Which pressure gives CaTi2PbO6 (P4/mmm) a mean nearest-neighbour distance of 2.072 Å, within 0.001 Å? Calculations with PBEsol in the unnamed code will tell us. The runs available to us cover 0, 1.5, 3 and 4.5 GPa, and nothing in between.

Our first run is at 0 GPa, and it returns 2.087 Å.

Here is the reasoning. The value is too high, and pressure usually brings the atoms closer together. Following that, we pick 3 GPa and get 2.077 Å.

If the change were linear, the target would be at about 4.5 GPa. Nearest to that is 4.5 GPa, and the run there gives 2.072 Å.

So we are within the tolerance of the target and can stop here.